## TiO2 (I4_1/amd): finding the right pressure for a target density

So for TiO2 (I4_1/amd), we're looking for the pressure where the density comes out at 3.82 g/cm³, within 0.01 g/cm³. The runs are PBE, done in GPAW. The choices are 0, 2.5, 5 and 7.5 GPa. Those are the only settings we can run.

Let's begin at 0 GPa. We get 3.77 g/cm³.

So far the value is too low. We know that pressure raises the density. So the next setting is 5 GPa. It gives 3.87 g/cm³.

Draw a straight line through the last two runs. It hits the target at about 2.5 GPa. The nearest setting we can use is 2.5 GPa. There we get 3.82 g/cm³.

Close enough to 3.82 g/cm³. We can stop.

To sum up, here are all the runs in the order we made them.

```
pressure (GPa),density (g/cm³)
0,3.77
5,3.87
2.5,3.82
```